Task: find the biaxial strain in the (100) plane at which CoNiRu (Cm) has a volume per atom of 11.89 Å³, give or take 0.01 Å³. Each run uses SevenNet-0 in SevenNet 0.13.0. Only a fixed set of settings is allowed: -1.2, 0, +1.2 and +2.4 %.

Run one, at 0 %, returns 11.95 Å³. The result so far is too high. Physics gives a guide here: stretching a crystal usually gives it more volume. Following it, we choose −1.2 % and obtain 11.89 Å³. The target is met, so the search finishes.